Finding the biaxial strain in the (0001) plane that gives SiSn3Se8 (P-3m1) a desired volume per atom

For SiSn3Se8 (P-3m1), we searched for the biaxial strain in the (0001) plane that brings the volume per atom to 24.549 Å³, allowing a deviation of 0.030 Å³, using PET-MAD-S 1.6+D3(BJ) as implemented in UPET. Runs are available at -2.25, -1.5, -0.75 and 0 % and at no other settings.

The first run, at 0 %, gives 24.817 Å³. The value so far is too high. Since stretching a crystal usually gives it more volume, the next run moved to -0.75 %, which gave 24.671 Å³.

From a straight line through the last pair of results, the target should be reached near -1.38 %. The nearest setting available to us is -1.5 %, and it yields 24.531 Å³. This is close enough to 24.549 Å³ to satisfy the tolerance, and the search stops at this point.

We list the complete sequence of runs below, from first to last.

```
strain (%),volume per atom (Å³)
0,24.817
-0.75,24.671
-1.5,24.531
```